Sought: which of 10 crystals of three elements has a mean nearest-neighbour distance of 2.1518 Å, within 0.0300 Å. The mean nearest-neighbour distance is calculated with HSE06 in VASP, one candidate at a time.

The mean atomic mass of each candidate is already known and is listed below.

```
candidate         structure  mean atomic mass (u)
InAgS2                I-42d                    72
TiNiGe         half-Heusler                    60
KNbS3      cubic perovskite                    46
ZnPb3Te4              P-43m                   150
KTaO3      cubic perovskite                    54
MgSiO3                  R-3                    20
LaVO4              I4_1/amd                    42
Ca4H3F5               P-43m                    22
TiGeO4                  I-4                    31
NaBeP              P6_3/mmc                    21
```

Among crystals of three elements, a higher mean atomic mass has mostly gone with a larger mean nearest-neighbour distance in earlier results. The choice is guided by this.

1. A first calculation, for LaVO4, gives 1.8320 Å.
2. Since the last value falls short of the target, a candidate with a higher mean atomic mass is chosen. InAgS2 (72 u) gives 2.5013 Å.
3. A straight line through the last two points meets the target at a mean atomic mass of about 56 u. KTaO3 is taken as nearest, at 54 u, and gives 2.1592 Å.

This crystal matches the target, so the search is stopped. Total: three runs.